Among 10 crystals of space group P-62c, one with a Young's modulus of 328.0 GPa, within 10.0 GPa, is to be found. Candidates are calculated one at a time with PET-OMat-S in UPET.

Earlier calculations give the following values of mean nearest-neighbour distance for the candidates.

```
candidate	mean nearest-neighbour distance (Å)
Zr6SiSnB	2.758
TaNbWC3	2.130
Mo3As2P	2.519
Ca3Ag3As2P	2.811
Ta2NbC3	2.147
HfTi2Te3	2.829
Ta2NbP3	2.437
Ca3Ag3AsP2	2.788
TiTaNbN3	2.098
TaV2C3	2.150
```

The choice was guided by earlier results for crystals of space group P-62c: where the mean nearest-neighbour distance is larger, the Young's modulus is mostly lower.

The first candidate is Ca3Ag3As2P, with a Young's modulus of 92.9 GPa. The result is too low, so a crystal with a smaller mean nearest-neighbour distance is taken next: TaV2C3, with 2.150 Å. It gives 383.1 GPa. Above target, so the next candidate has a larger mean nearest-neighbour distance: Ta2NbP3 at 2.437 Å, giving 105.0 GPa. Result of the search: no match. The mean nearest-neighbour distance of the wanted crystal is bounded by the results so far and by the search rule to the range from 2.150 Å to 2.437 Å. The untried candidates include no crystal in this range. The closest value, 383.1 GPa, was obtained for TaV2C3.